## A search through crystals of space group Pm for a specific density

The question is which of 12 crystals of space group Pm has a density of 5.91 g/cm³, within 0.20 g/cm³. The density is calculated with PBEsol in VASP 6.6.1, one candidate at a time. The mean atomic mass of each candidate, known in advance, is listed here.

```
candidate    mean atomic mass (u)
MgCd2HgTe4                  120.0
Al2Ga2AsN3                   38.8
HgPb3Se4                    142.3
Sc2ZnSnN4                    41.3
Si2GeSnC4                    36.9
CoNiPd2Si4                   55.4
SbP3                         53.7
Y2GaBAs4                     69.8
Pt3IrSi2Ge2                 122.4
Al3GaP2N2                    30.1
Al2NiCu4Ag                   59.3
Al6Sb2AsP3                   47.8
```

What helps in picking candidates is that, for crystals of space group Pm, earlier results mostly pair a higher mean atomic mass with a higher density. I started with Y2GaBAs4, which gives 5.32 g/cm³. The result is below the target, so I moved to a crystal with a higher mean atomic mass, namely MgCd2HgTe4 (120.0 u). That gives 5.85 g/cm³. So this crystal is the one, found after two runs.